Target: a volume per atom of 16.274 Å³ for InN (wurtzite), within 0.020 Å³, reached by adjusting the biaxial strain in the (10-10) plane. Method: PBE, in Quantum ESPRESSO. Within this protocol, a run can be made at each of -0.75, 0, +0.75 and +1.5 %, and at no setting outside this list.

A first calculation at 0 % returns 15.990 Å³.

The present result is too low, and stretching a crystal usually gives it more volume. This points to +1.5 % as the next setting. There the value comes out at 16.269 Å³. That is within the tolerance, and no further run is needed.